# Which of the crystals that contain manganese has the minimum optical phonon frequency we want

You wanted to know which of the 12 crystals that contain manganese has a minimum optical phonon frequency of 206.7 cm⁻¹, within 8.0 cm⁻¹. Since the minimum optical phonon frequency has to be calculated for one candidate at a time, I ran them one after another with LDA in CP2K 2026.2. For each candidate, the mean nearest-neighbour distance is known from earlier calculations. Here they are:

\begin{tabular}{lr}
\hline
candidate & mean nearest-neighbour distance (Å) \\
\hline
Mn2P (I4/mcm) & 2.2446 \\
MnFe (WC type) & 2.3827 \\
MnNi3 (Cu3Au type) & 2.4534 \\
MnCoTe (half-Heusler) & 2.4900 \\
MnPbI4 (R-3m) & 3.0139 \\
MnBi2Te2Se2 (R-3m) & 2.8408 \\
MnCo (WC type) & 2.3847 \\
MnCoSe (half-Heusler) & 2.3754 \\
CaMnZn (P4/nmm) & 2.6700 \\
MnCo2Ge (Heusler) & 2.4219 \\
CaMnPb (P4/nmm) & 2.9142 \\
MnGa (P4/mmm) & 2.5781 \\
\hline
\end{tabular}

Among crystals that contain manganese, a larger mean nearest-neighbour distance has mostly gone with a lower minimum optical phonon frequency in earlier results, which helped decide which candidate to try.

To begin with I took CaMnZn, which gave 107.8 cm⁻¹.

This was too low, which called for a smaller mean nearest-neighbour distance. I chose MnCoSe at 2.3754 Å, and the result was 197.7 cm⁻¹.

Since the result was below the target, I moved to Mn2P, with a smaller mean nearest-neighbour distance of 2.2446 Å, and got 204.5 cm⁻¹.

That matches 206.7 cm⁻¹, so this crystal is the one the search was after.